**Searching crystals of space group P4mm for a chosen Young's modulus**

We ask which of 9 crystals of space group P4mm has a Young's modulus of 183 GPa, within 5 GPa. The Young's modulus is calculated with PET-OMAD-S in UPET 0.3.1, one candidate at a time. The volume per atom of every candidate is already known from earlier calculations and is collected below.

```
candidate     volume per atom (Å³)
TiAlAg2                      16.11
Cu4SbAs                      14.80
Zr2Nb2CN3                    11.33
Ca6As2Br3Cl3                 27.50
CrReO6                       12.65
Sr2H2BrCl                    19.88
YMg2AsC                      18.13
Ti2CuAu                      15.11
Ti2Ge2SeS                    15.94
```

The choice of candidates is guided by earlier results for crystals of space group P4mm, in which a larger volume per atom usually came with a lower Young's modulus.

The first candidate is TiAlAg2, and its Young's modulus comes out as 115 GPa.

That falls short of the target, which points to a smaller volume per atom. The next candidate is CrReO6 (12.65 Å³), and it yields 180 GPa.

At 180 GPa, CrReO6 satisfies the target, so the search stops here.